## Biaxial strain in the (0001) plane as a control on the in-plane stress of PdTe2 (CdI2 type)

Using PBEsol in Quantum ESPRESSO 7.5, we look for the biaxial strain in the (0001) plane that brings the in-plane stress of PdTe2 (CdI2 type) to -2.7 GPa, allowing a tolerance of 0.3 GPa. It should be kept in mind that the calculations were restricted to -2.4, -1.2, +1.2 and +2.4 %.

The first run, at +1.2 %, gives 1.4 GPa. The current value is too high, and the physics offers a clear guide here: more stretching needs more tensile stress. Following this, the search turns to -1.2 %, where the value is -1.5 GPa.

A linear estimate from the last two results places the target near -2.2 %. We therefore run at -2.4 %, the closest available setting, and obtain -2.9 GPa. The value falls within the tolerance, and the search stops here, having used three runs.